Using PBEsol+D3 in SIESTA, we calculate the effective electron mass of 9 crystals that contain boron one by one until a value of 0.534 mₑ, within 0.020 mₑ, turns up. From earlier calculations, the band gap of each candidate is already known:

```
candidate          band gap (eV)
BSbO4 (P6_422)              1.91
GaAg2BTe2Se2 (C2)           0.96
AlBN2 (P-4m2)               2.93
GaAg2BSe4 (I-4)             1.08
MgB2Br8 (P-3m1)             1.96
MgB2Cl8 (P-3m1)             3.28
SiBPN4 (R3)                 3.96
GaAg2BTe4 (I-4)             0.97
MgB2I8 (P-3m1)              0.65
```

The choice is guided by earlier results for crystals that contain boron, where a larger band gap mostly went along with a larger effective electron mass.

The calculation for GaAg2BSe4, our first candidate, gives an effective electron mass of 0.112 mₑ.

Because the result is too low, MgB2Br8 is calculated next. Its band gap of 1.96 eV is larger, and it yields 0.540 mₑ.

The value is within the tolerance, so the search ends with this crystal after two runs.